The task was to determine at which strain along [110] under uniaxial stress In2AgSn2 (I4/mmm) has a volume per atom of 23.842 Å³ to within 0.004 Å³. I answered it with PET-OMAD-S runs in UPET. The available settings are limited to -1, 0, +1 and +2 %, and I have no runs at any other value.

I began with a run at +2 %, which gave 23.901 Å³. The last value was too high. Because stretching a crystal usually gives it more volume, I chose +1 % for the next run, and it gave 23.874 Å³.

The linear estimate from the two latest runs is -0.2 %. Taking the nearest setting, 0 %, I obtained 23.844 Å³. The result lies within the tolerance of the target, so no further runs are needed.